Share of Ga replaced by In needed for a given density of AlGa3S6 (R3)

Which share of Ga replaced by In gives AlGa3S6 (R3) a density of 3.97 g/cm³, within 0.03 g/cm³? Runs with r2SCAN in VASP 6.6.1 are used to find it. Runs are available only at 0, 33.3, 66.7 and 100 %.

Starting at 66.7 %, the calculation gives 4.34 g/cm³. This is above the target. A second run at 0 % is needed to see the trend. It gives 3.97 g/cm³. The target of 3.97 g/cm³ is reached within the tolerance. The search ends here after two runs.